We search 11 crystals of space group Imm2 that contain copper for one with a minimum optical phonon frequency of 51.00 cm⁻¹, within 4.00 cm⁻¹, and calculate the minimum optical phonon frequency with PET-OMat-S in UPET for one candidate at a time.

The table shows the bulk modulus of every candidate, taken from earlier calculations.

```
candidate   bulk modulus (GPa)
AlNiCu                     148
LaSmCu2Rh2                 104
YZnCu                       69
LaZnCu                      54
Co3NiCu                    182
CuGe2Te2Se                  30
Cu2GeTeS2                   64
AlCuPt                     164
Al5Cu3Ir                   110
TiAl2Cu                    103
AlCo2Cu2                   154
```

For crystals of space group Imm2 that contain copper, earlier results show that the minimum optical phonon frequency mostly rises with the bulk modulus, with a higher bulk modulus giving a higher minimum optical phonon frequency. This steers the search.

Our first calculation, for Co3NiCu, yields a minimum optical phonon frequency of 113.63 cm⁻¹.

The last value lies above the target, so the next candidate needs a lower bulk modulus. We choose Al5Cu3Ir (110 GPa), which gives 80.09 cm⁻¹.

The linear estimate through the last two points is a bulk modulus of 48 GPa. The nearest candidate still open is LaZnCu, with 54 GPa. The result is 50.61 cm⁻¹.

This crystal meets the criterion, and the search closes.